### CuAg (R-3m): setting the volume per atom by strain along [0001] under uniaxial stress

Goal: find the strain along [0001] under uniaxial stress at which the volume per atom of CuAg (R-3m) reaches 14.50 Å³, within 0.01 Å³. Calculations with r2SCAN in VASP 6.6.1 are used to answer this. Only -1.5, -0.75, 0, +0.75 and +1.5 % are available as settings for the runs.

A first run is made at 0 % and gives 14.58 Å³. Because stretching a crystal usually gives it more volume, a value that is too high means stepping toward -1.5 %. Result: 14.50 Å³. That is within tolerance, so the search stops here.